The aim was to find which of 13 crystals that contain aluminium had a shear modulus of 60.41 GPa, within 3.00 GPa. The shear modulus was calculated for one candidate at a time with PET-OMat-S in UPET 0.3.1. Earlier calculations had already given the mean nearest-neighbour distance for every candidate. These values are shown in the table.

| candidate | mean nearest-neighbour distance (Å) |
|---|---|
| Y3AlInN5 (R3m) | 2.339 |
| Al5GaP5N (Cm) | 2.234 |
| La2AlFeO6 (Fm-3m) | 2.059 |
| AlIn4SbAs4 (P1) | 2.605 |
| BaAlAg2 (R-3m) | 2.906 |
| NbAlC2 (R-3m) | 2.192 |
| Li2VAlO4 (Pmmn) | 1.884 |
| Al4CoNiCu2 (P4/mmm) | 2.510 |
| Al3Ga3Sb4As2 (Pc) | 2.586 |
| Al2CuAg2 (C2/m) | 2.726 |
| AlIn5SbAs4P (Pm) | 2.615 |
| Li2AlPd (F-43m) | 2.640 |
| Mn6AlAuC2 (P4/mmm) | 2.087 |

Earlier data on crystals that contain aluminium linked a larger mean nearest-neighbour distance with a lower shear modulus in most cases. This relation, limited to crystals that contain aluminium, directed the search. Candidate 1, NbAlC2, gave a shear modulus of 130.21 GPa. Since the value exceeded the target, Al2CuAg2 was chosen for its larger mean nearest-neighbour distance of 2.726 Å. Its result was 23.08 GPa. The last two results, joined by a straight line, pointed to a mean nearest-neighbour distance of about 2.540 Å. Among the remaining crystals, Al4CoNiCu2 was closest at 2.510 Å, giving 59.44 GPa. With this result inside the tolerance, the crystal was identified and no further candidates were examined. The search used three runs.